For Al3Ga3Sb4As2 (Cm), the biaxial strain in the (100) plane is sought at which the mean nearest-neighbour distance comes to 2.5534 Å within 0.0010 Å. The runs use PET-OMat-S in UPET 0.3.1. Calculations are available only at the following settings: -2.4, -1.6, -0.8 and 0 %.

A first run is made at −1.6 %. It gives 2.5449 Å. It is known that stretching a crystal usually moves its atoms apart. As the value is too low, the search moves to −0.8 % and obtains 2.5534 Å. With this value inside the tolerance, the search is complete after two runs.